This search asks which biaxial strain in the (001) plane gives Sr2TiNbO6 (P4/mmm) a strain normal to the plane of -0.27 %, within 0.05 %. The calculations are done with PBEsol in Quantum ESPRESSO. Runs can be done at -1, -0.5, +0.5 and +1 %, but not at any setting in between or beyond.

At -0.5 %, the first result is 0.26 %.

The current result is too high. Given that a crystal that is stretched in a plane usually gets thinner across it, the setting +1 % is the sensible next step, and it yields -0.51 %.

A straight line through the last two runs reaches the target at about +0.53 %. The nearest available setting is +0.5 %, which gives -0.26 %.

This lies within the tolerance, and we stop here after three runs.